The aim is to find which of 11 crystals of space group Pm-3n has a density of 3.1 g/cm³, within 0.6 g/cm³. The density is calculated with LDA in VASP, one candidate at a time.

The table lists the known mean atomic mass of every candidate.

| candidate | mean atomic mass (u) |
|---|---|
| W | 183.84 |
| Sb | 121.76 |
| Na | 22.99 |
| Pd | 106.42 |
| Ir | 192.22 |
| Si | 28.09 |
| As | 74.92 |
| Te | 127.60 |
| In | 114.82 |
| Ta | 180.95 |
| V | 50.94 |

The choice is guided by earlier results for crystals of space group Pm-3n: where the mean atomic mass is higher, the density is mostly higher as well.

As comes first and gives 6.7 g/cm³. Since the value exceeds the target, V follows, with a lower mean atomic mass (50.94 u) and a result of 6.6 g/cm³. To lower the result, Na is chosen for its lower mean atomic mass of 22.99 u. It gives 1.1 g/cm³. A straight line through the last two points meets the target at a mean atomic mass of about 33.15 u, so Si (28.09 u) is next. It gives 3.3 g/cm³. This crystal satisfies the target within tolerance and is the one sought.